The biaxial strain in the (100) plane at which LaYHf2O7 (Imma) reaches the wanted mean nearest-neighbour distance

We looked for the biaxial strain in the (100) plane that brings the mean nearest-neighbour distance of LaYHf2O7 (Imma) to 2.130 Å, with a tolerance of 0.001 Å, using SevenNet-l3i5 in SevenNet. Only the settings -1, -0.5, 0, +0.5 and +1 % were possible for the runs.

The first run, at −0.5 %, gives 2.136 Å. Our current value is too high. From physics we expect that stretching a crystal usually moves its atoms apart. Following that, we chose −1 %, and it gave 2.130 Å. This meets the target of 2.130 Å within the tolerance, which ends the search.